## Adjusting strain along [010] under uniaxial stress to reach a target volume per atom in BaCaHf2O6 (Pm)

The aim is to find the strain along [010] under uniaxial stress at which the volume per atom of BaCaHf2O6 (Pm) reaches 14.36 Å³, within 0.01 Å³, using PET-MAD-S 1.6 calculations in UPET. For now, the runs are limited to the settings 0, +0.75, +1.5 and +2.25 %.

The search begins at 0 %, which gives 14.21 Å³. Our value at this stage is too low, and stretching a crystal usually gives it more volume. The next setting is therefore +0.75 %, with a result of 14.26 Å³. Next, +2.25 % is chosen as the setting nearest to +2.25 %, where a straight line through the last two runs meets the target. It gives 14.36 Å³. That is close enough to 14.36 Å³, and the search stops after three runs.